Matching a required band gap within a set of crystals that contain aluminium

Target: a band gap of 3.85 eV, within 0.20 eV, among 11 crystals that contain aluminium. Each candidate is calculated with LDA in SIESTA 5.4.2, one after the other. Before these calculations, all structures had been relaxed with PBE.

Already known for every candidate is the mean atomic mass, listed here:

| candidate | structure | mean atomic mass (u) |
|---|---|---|
| Al2GaSb3 | Cm | 81.49 |
| GaAl3N4 | P3m1 | 25.84 |
| Al2Ni9Pd | P4/mmm | 57.39 |
| AlGa3InAs5 | R3m | 72.56 |
| AlCu4Si | P-6m2 | 51.54 |
| ScAl3O6 | P-3m1 | 22.19 |
| Zn3Al2Pd3 | Pmm2 | 71.17 |
| AlAgTe2 | R-3m | 97.51 |
| YAlGaN3 | Cm | 37.94 |
| Al2O3 | R3m | 20.39 |
| AlIn2AsN4 | Pm | 48.45 |

The choice of candidate follows a trend from earlier results for crystals that contain aluminium: where the mean atomic mass is higher, the band gap is mostly smaller. First calculated is Zn3Al2Pd3. Its band gap comes out as 0.00 eV. With the value too low, Al2O3 follows, with a lower mean atomic mass of 20.39 u. It yields 4.01 eV. With this value inside the tolerance, the crystal is the one sought, and the workflow finishes after two runs.